The question here is which of 10 crystals of space group P6_3 has a density of 4.76 g/cm³, within 0.08 g/cm³. The density is calculated for one candidate at a time with PET-OMat-S in UPET. The following table lists the known mean atomic mass of each candidate.

| candidate | mean atomic mass (u) |
|---|---|
| SiGeO4 | 27.5 |
| TiSnO4 | 38.4 |
| LiIO3 | 36.4 |
| Si3P4 | 29.7 |
| KAlSiO4 | 22.6 |
| SiCO4 | 17.3 |
| InI3O9 | 49.2 |
| SnSiO4 | 35.1 |
| TiGeO4 | 30.7 |
| Y3AlNiS7 | 48.1 |

Earlier results for crystals of space group P6_3 indicate that a higher mean atomic mass mostly goes with a higher density, and the workflow uses this to choose among the candidates. Beginning with Si3P4, the workflow obtains a density of 2.28 g/cm³. The result falls short of the target, so the search moves to InI3O9, whose mean atomic mass of 49.2 u is higher. It gives 4.80 g/cm³. Since the result lies within the tolerance around the target of 4.76 g/cm³, this crystal is the one sought, and the search is complete.